We look for the biaxial strain in the (001) plane at which AlB2PN2 (I-4m2) has an elastic constant C12 of 27.98 GPa. A deviation of up to 0.80 GPa is accepted. Each run is a PBEsol calculation with Quantum ESPRESSO 7.5. Runs are only possible at -2.4, -1.2, 0, +1.2 and +2.4 %.

The search begins at 0 %, with a result of 34.05 GPa. We are above the target. With one point the direction is unclear, so the next run is at +1.2 %. It yields 29.47 GPa. The last change helped but did not reach the target. We go further, to +2.4 %, and get 25.52 GPa. The target of 27.98 GPa lies between the results for +1.2 % and +2.4 %. These two settings are neighbours. Neither result falls within the tolerance. The nearest is +1.2 %, at 29.47 GPa. A linear estimate puts the matching setting at about +1.7 %.